The task is to find the pressure at which the band gap of Sc2AlInN4 (Imma) reaches 0.500 eV, within 0.006 eV. This is determined by calculations with PBEsol in GPAW 26.7.0. Only the settings 0, 3, 6 and 9 GPa can be run.

Run 1 at 0 GPa gives 0.624 eV. The first run used a setting at one end of the range, and its result was too high. Only settings on one side of it remain, so 6 GPa is run next. It gives 0.544 eV.

The linear estimate is 9.3 GPa. The next run is therefore at 9 GPa, and it gives 0.504 eV. The result is within the tolerance, so no further runs are needed. Total: three runs.